We want the biaxial strain in the (100) plane that brings the volume per atom of Hg3Bi2S2Cl8 (C2/m) to 27.32 Å³, with a tolerance of 0.04 Å³. To find it, we run calculations with rev-vdW-DF2 in VASP at several settings. Only the settings -0.8, 0, +0.8 and +1.6 % are open to us, so we work with these.

Our first try is at -0.8 %, and it comes out at 26.60 Å³.

The value so far is too low. Since stretching a crystal usually gives it more volume, the next setting should be +0.8 %. It gives 27.09 Å³.

A linear estimate from the last two runs puts the target at roughly +1.55 %. The nearest setting we can use is +1.6 %, which gives 27.34 Å³.

The result falls within the tolerance, so the search is finished after three runs.